Reaching a target heat capacity at 300 K in KI (rock salt) by varying the pressure

The aim is to find the pressure at which the heat capacity at 300 K of KI (rock salt) reaches 25.5 J/(K·mol of atoms), within 0.1 J/(K·mol of atoms). Calculations with PBEsol in Quantum ESPRESSO are used to answer this. Only the settings 0, 1, 2, 3 and 4 GPa were available for the runs.

The first run, at 0 GPa, gives 26.0 J/(K·mol of atoms). The opening run sat at one end of the available settings, and the value it produced was too high. The remaining candidates all lie on one side, so 1 GPa comes next. Its result is 25.5 J/(K·mol of atoms). This is within the tolerance of the target, so the search ends here.